**Crystals of three elements screened for a target band gap**

Calculations with GLLB-SC in GPAW are used to identify which of 12 crystals of three elements has a band gap of 3.03 eV, to within 0.10 eV. They are done one candidate at a time. The calculations use structures that had previously been relaxed with r2SCAN. The table below lists the candidates together with their mean atomic mass, which is already known.

```
candidate,mean atomic mass (u)
Si2GeSn (P-4m2),61.9
Cs4As3Cl3 (Cm),86.3
BaTeF6 (Fdd2),47.4
NbRhO4 (I4_1md),43.3
KTaO3 (Pnma),53.6
Sc3AlN4 (P-43m),27.2
SnSeS (I2_12_12_1),76.6
GaBN2 (P3m1),27.1
HfPN3 (Amm2),50.3
K2PdCl4 (P4/mmm),46.6
ZnCN2 (R-3m),26.4
SrPbTe2 (R-3m),137.5
```

Earlier results for crystals of three elements show that those with a higher mean atomic mass mostly have a smaller band gap. This guides the choice of the next candidate. The first candidate is ZnCN2, and its band gap comes out as 3.57 eV. Too high. We move to a higher mean atomic mass and take Sc3AlN4, whose mean atomic mass is 27.2 u. The result is 4.65 eV. This departs from the rule of thumb: Sc3AlN4 lies further from the target. The mean atomic mass is thus not the only factor, and the search proceeds. Since the value lies above the target, KTaO3 follows, with its higher mean atomic mass of 53.6 u. It yields 4.30 eV. The value is above the target, which points to a higher mean atomic mass. Accordingly, SnSeS (mean atomic mass 76.6 u) is calculated and gives 3.00 eV. This agrees with the target of 3.03 eV within the tolerance, which identifies the crystal sought after four runs.